We want to find the biaxial strain in the (11-20) plane at which LuNi5 (P6/mmm) has an in-plane stress of -7.976 GPa, give or take 0.800 GPa. To get there we run PBEsol calculations in VASP. The settings we can run are -2.4, -1.2, +1.2 and +2.4 %, and those are the only ones available to us.

At +1.2 %, our first calculation comes out at 3.689 GPa. The value so far is too high. We know that more stretching needs more tensile stress, so the next setting should be on the side this points to. That is -1.2 %, and it gives -3.954 GPa. Putting a straight line through the last two results puts the target at roughly -2.5 %. The closest setting is -2.4 %, and there we get -8.174 GPa. That is within the tolerance of the target, so the search ends here.